The aim is the shear strain between [100] and [001] that brings the mean nearest-neighbour distance of TaAlRu2 (P4/mmm) to 2.624 Å, within 0.003 Å. Calculations with LDA in VASP 6.6.1 answer this. The accessible settings are limited to 0, +1.8, +3.6 and +5.4 %.

At +5.4 %, the first run yields 2.582 Å.

With the first run at an end of the range and its value too low, the remaining candidates all lie on one side. +3.6 % comes next and yields 2.598 Å.

From a straight line through the last two results, the target lies at about +0.7 %. We run at 0 %, the nearest setting available, and obtain 2.631 Å.

The results at 0 % and +3.6 % bracket the target. A run at +1.8 %, between the two, gives 2.614 Å.

The target of 2.624 Å falls between the results for 0 % and +1.8 %, two adjacent settings, and no available setting reaches it within tolerance. The closest run is 0 %, giving 2.631 Å. Straight-line interpolation puts the target at roughly +0.7 %.